### Pressure needed for a given band gap in LiLaTi2O6 (I-42m)

This search varies the pressure for LiLaTi2O6 (I-42m). The target is a band gap of 3.591 eV, give or take 0.007 eV. The calculations use HSE06 in VASP. Structure relaxation was done separately, with PBE. Calculations can be done for 0, 1.5, 3 and 4.5 GPa and for no other setting.

At 0 GPa, the first run yields 3.508 eV. The first run at an extreme setting gave a value that was too low. This leaves settings on one side only. We therefore try 1.5 GPa. The result is 3.542 eV. A straight line through the two latest points suggests 3.7 GPa. Running at 3 GPa, as close as the settings allow, gives 3.574 eV. A linear estimate from the last two runs points to about 3.8 GPa. We run at 4.5 GPa, the closest setting available. The result is 3.607 eV. Between 3 GPa and 4.5 GPa the result passes the target of 3.591 eV. Still, neither setting comes within the tolerance. We report 4.5 GPa, with 3.607 eV, as the closest. The target would be reached at about 3.8 GPa on a straight line between them.